**Tuning the in-plane stress of Ru2P (Pnma) by biaxial strain in the (001) plane**

The question is which biaxial strain in the (001) plane brings the in-plane stress of Ru2P (Pnma) to 1.686 GPa, within 0.300 GPa. Each run uses PBEsol in Quantum ESPRESSO. The search is limited to runs at -1, -0.5, +0.5 and +1 %.

The search starts at -1 % and gets -3.558 GPa. So far the result is too low, and more stretching needs more tensile stress. The search therefore moves to +0.5 %: 1.721 GPa. The result lies within tolerance, and the search is complete after two runs.